Which of 13 crystals of three elements has a shear modulus of 76 GPa, within 3 GPa? The shear modulus is calculated for one candidate at a time with LDA in the unnamed plane-wave code.

Values of the mean nearest-neighbour distance, known from earlier calculations, are listed for all candidates below.

| candidate | mean nearest-neighbour distance (Å) |
|---|---|
| MgSiN2 (R3m) | 1.7698 |
| KNaGa3 (I4/mmm) | 2.7619 |
| ZrPCl (P3m1) | 2.5466 |
| Rb3TaO8 (I-42m) | 1.8271 |
| ZnHg2Te3 (Imm2) | 2.6611 |
| Ba4SeS7 (P1) | 2.4598 |
| Pb4ICl7 (Pm) | 2.8753 |
| MnCo2Sb (Heusler) | 2.5346 |
| ZrSi3O8 (Cmmm) | 1.7996 |
| InMo3S3 (P6_3/m) | 2.5313 |
| AlInO3 (cubic perovskite) | 1.9700 |
| TiSi5N8 (I-4) | 1.7412 |
| Ti2CoCu (P2_1/m) | 2.3957 |

Earlier results for crystals of three elements show that those with a larger mean nearest-neighbour distance mostly have a lower shear modulus. This relation guides the choice of the next candidate. For the first candidate, ZrPCl, the shear modulus comes out as 22 GPa. The last value being too low, AlInO3 follows, with a smaller mean nearest-neighbour distance of 1.9700 Å. It returns 95 GPa. The last value being too high, Ti2CoCu follows, with a larger mean nearest-neighbour distance of 2.3957 Å. It returns 56 GPa. Result: no crystal found. Judging by the results so far and the rule that guided the search, the mean nearest-neighbour distance of the sought crystal is expected to lie between 1.9700 Å and 2.3957 Å. No untried candidate lies in this interval. The closest result was 95 GPa, for AlInO3.